Calculations with optPBE-vdW in VASP are used to find the share of Be replaced by Mg that brings the lattice parameter c of Be5CdTe6 (P31m) to 6.79 Å within 0.04 Å. Calculations are available only at the following settings: 0, 20, 60, 80 and 100 %.

A first calculation at 20 % yields 7.00 Å. The result lies above the target. To establish the direction, a second run is carried out at 60 %, which yields 7.32 Å. Since the last step was in the wrong direction, the search turns to 0 %, on the opposite side, which yields 6.79 Å. The result agrees with the target of 6.79 Å within the tolerance, so no further runs are needed.